The question is which pressure gives BaSrZr2S6 (P-6m2) a volume per atom of 23.72 Å³, to within 0.05 Å³, and it is answered by PBEsol calculations in VASP. Calculations are available only at 0, 0.5, 1 and 2 GPa, so the answer has to be chosen from among these settings.

A first calculation at 0 GPa yields 23.98 Å³. The result up to now is too high. It is known that pressure lowers the volume per atom, so the setting should be changed in that sense, and we therefore try 1 GPa, obtaining 23.51 Å³. Taking the last two runs as points on a straight line puts the target at roughly 0.55 GPa. Running at 0.5 GPa, as near to that as the settings allow, gives 23.74 Å³. Since this lies within the tolerance of the target value, we stop here, having made three runs in total.